This memo tracks a search through 11 indium-doped crystals that contain nitrogen for a change in volume per atom of 3.033 %, within 0.080 %. Each candidate is run separately with PBEsol in VASP.

Here is the distance to the site's neighbours of each candidate, taken from earlier calculations:

```
candidate   crystal structure                                                             defect  mean distance to neighbours (Å)
MgMoN2               P6_3/mmc                                         In-doped, cell of 32 atoms                            2.215
AlGa3PN3                 P3m1                                         In-doped, cell of 32 atoms                            2.163
ZnSiN2                    R3m                                         In-doped, cell of 28 atoms                            2.045
Ge2SiN4                spinel                                         In-doped, cell of 28 atoms                            2.147
Si2GeN4                    Cc                                         In-doped, cell of 28 atoms                            2.056
MgGePb2N4                 I-4                                         In-doped, cell of 32 atoms                            2.157
Sc3Al2GaN6                 Cm                                         In-doped, cell of 24 atoms                            2.138
Ti2AlN               P6_3/mmc                                         In-doped, cell of 32 atoms                            2.919
AlN                 rock salt                                         In-doped, cell of 32 atoms                            2.159
MgGa2GeN4                Pmm2  In-doped, +2% biaxial strain in the (001) plane, cell of 32 atoms                            2.123
Si3N4                  P6_3/m                                         In-doped, cell of 28 atoms                            2.020
```

Earlier results for indium-doped crystals that contain nitrogen show that a larger distance to the site's neighbours mostly goes with a smaller change in volume per atom. We use that to guide the choice. Starting with In-doped Sc3Al2GaN6, we get a change in volume per atom of 3.872 %. Since the value is too high, we try In-doped MgMoN2, which has a larger distance to the site's neighbours of 2.215 Å. Result: 2.607 %. The straight line through the two most recent results hits the target at about 2.189 Å in distance to the site's neighbours. Nearest remaining is In-doped AlGa3PN3, at 2.163 Å, giving 1.897 %. Against the rule of thumb, In-doped AlGa3PN3 ends up further from the target. Distance to the site's neighbours is only part of the picture, so the search goes on. We fell short, so the next pick has a smaller distance to the site's neighbours. That is In-doped Ge2SiN4, with 2.147 Å, giving 3.040 %. That matches the target of 3.033 %, and the search ends with this crystal.